GaAs (wurtzite): adjusting biaxial strain in the (0001) plane to obtain a required band gap

For GaAs (wurtzite), the question is which biaxial strain in the (0001) plane yields a band gap of 0.17 eV, within 0.01 eV. The answer is sought through PBE calculations performed with the unnamed plane-wave code. The admissible settings are limited to -2.4, -1.2, 0 and +2.4 %.

The first run, at +2.4 %, gives 0.00 eV. An extreme setting was used for the first run, and the resulting value fell short of the target. The remaining settings all lie on one side of it. Of these, 0 % came next and gave 0.17 eV. The value is sufficiently close to the target of 0.17 eV, and the search is complete after two runs.